Among 10 crystals of space group I4_1/amd, we are looking for a minimum direct gap of 0.617 eV, within 0.100 eV, calculating one candidate after another with r2SCAN in GPAW.

For each candidate, the volume per atom is known from calculations done before. The values are:

| candidate | volume per atom (Å³) |
|---|---|
| HfZnN2 | 11.35 |
| LuVS4 | 23.13 |
| ScAsO4 | 11.63 |
| LuVSe4 | 26.77 |
| YVSe4 | 27.78 |
| MgZnO2 | 9.53 |
| LuVO4 | 12.78 |
| SiGe2 | 21.90 |
| ZnSnO2 | 13.33 |
| HfTiO4 | 12.16 |

Among crystals of space group I4_1/amd, a larger volume per atom has mostly gone with a smaller minimum direct gap in earlier results, so that is our guide here. The first candidate is MgZnO2, and it gives 3.921 eV. That is too high, so we moved to a crystal with a larger volume per atom: SiGe2, at 21.90 Å³. It gives 0.733 eV. The straight line through the last two results reaches the target at a volume per atom of about 22.35 Å³, so LuVS4, with 23.13 Å³, is next. It comes out at 0.909 eV. The rule of thumb did not hold for LuVS4, whose result is further from the target. Other factors besides the volume per atom play a part, so we keep going. To bring the value down to the target, we chose a crystal with a larger volume per atom, namely LuVSe4 at 26.77 Å³. The result is 0.615 eV. This is the one we were looking for, found after four runs.